## Protocol: the biaxial strain in the (001) plane needed for a target density of V2ZnCdO7 (C2)

Using Quantum ESPRESSO 7.5 with LDA, I determine at which biaxial strain in the (001) plane the density of V2ZnCdO7 (C2) is 4.74 g/cm³, to within 0.01 g/cm³. The set of settings I can compute is fixed to 0, +0.75, +1.5 and +2.25 %, and no other setting can be checked.

I start at +1.5 %. The result is 4.71 g/cm³.

The result so far is too low. Since stretching a crystal usually lowers its density, I move to +0.75 %, which gives 4.74 g/cm³.

This is within the tolerance, so I stop here.